At which biaxial strain in the (100) plane does the strain normal to the plane of Fe3Ni3Si2 (Pmmm) reach 3.3 %, within 0.3 %? Calculations with MACE-MPA-0 in MACE are used to answer this question. Calculations are available only at the following settings: -2, -1, +1 and +2 %.

Starting at -1 % gives a value of 1.5 %. It is well established that a crystal that is stretched in a plane usually gets thinner across it. As the current result was too low, the setting -2 % was the sensible next choice, and it returned 3.1 %. The value is acceptably close to 3.3 %, and no further runs are required.